Tuning the minimum direct gap of Ge2SiN4 (P2_1/m) by strain along [001] under uniaxial stress

Using Quantum ESPRESSO with PBE, I looked for the strain along [001] under uniaxial stress at which the minimum direct gap of Ge2SiN4 (P2_1/m) came to 2.50 eV, allowing a deviation of 0.01 eV. The calculations could only be run at 0, +1, +2 and +3 %.

Starting at 0 %, I got 2.72 eV. The result from the first run, made at an end setting, was too high. Because no setting existed past that end, the search could only continue in one direction, and +2 % gave 2.59 eV. A straight line through the last two runs reached the target at about +3.4 %. The nearest available setting was +3 %, which gave 2.50 eV. With 2.50 eV at +3 %, the target of 2.50 eV was met, after three runs.